The hunt through crystals that contain aluminium for a given minimum direct gap

To find which of 12 crystals that contain aluminium reaches a minimum direct gap of 5.539 eV, to within 0.200 eV, the candidates go through G0W0@PBE calculations in ABINIT one at a time. All geometries had first been relaxed with PBEsol, a different method from the one used here.

The mean atomic masses of all candidates are known from the start:

| candidate | structure | mean atomic mass (u) |
|---|---|---|
| AlTlAsP | Pmm2 | 84.3 |
| AlAs | wurtzite | 51.0 |
| Al3AsP2 | P3m1 | 36.3 |
| Al2InAsP2 | P3m1 | 50.9 |
| AlPO4 | I-4 | 20.3 |
| Al2SbP | P3m1 | 51.7 |
| GaAlN2 | P4/mmm | 31.2 |
| AlIn2AsP2 | P3m1 | 65.6 |
| GaAlP2 | P3m1 | 39.7 |
| Al2GaN3 | P-3m1 | 27.6 |
| AlInP2 | P-4m2 | 50.9 |
| AlP | wurtzite | 29.0 |

A pattern from earlier results for crystals that contain aluminium helps here: those whose mean atomic mass is higher mostly have a minimum direct gap that is smaller.

The search starts with AlAs, whose minimum direct gap turns out to be 2.438 eV. Since the result is too low, the search turns to Al2GaN3, whose mean atomic mass is lower at 27.6 u. Its result is 5.189 eV. A straight-line estimate from the last two runs calls for a mean atomic mass of around 24.6 u. Next comes AlPO4, the nearest remaining candidate at 20.3 u, which gives 8.851 eV. Al2GaN3 gave the closest result, 5.189 eV, but it does not settle the question. The runs so far and the rule guiding the search suggest that the crystal in question would have a mean atomic mass from 20.3 u to 27.6 u. No untried candidate falls within those bounds, so the search ends here without a hit.